NbAg3S4 (P-43m): band gap against share of S replaced by Te

Question: at which share of S replaced by Te does the band gap of NbAg3S4 (P-43m) reach 1.416 eV, within 0.040 eV? Calculations with PBEsol in Quantum ESPRESSO answer it. Runs are possible only at 0, 25, 50 and 75 %.

A first run at 50 % yields 1.047 eV.

Too low. One run gives no direction, so the second is at 25 %, giving 1.401 eV.

That meets the target: at 25 %, the result is 1.401 eV, after two runs.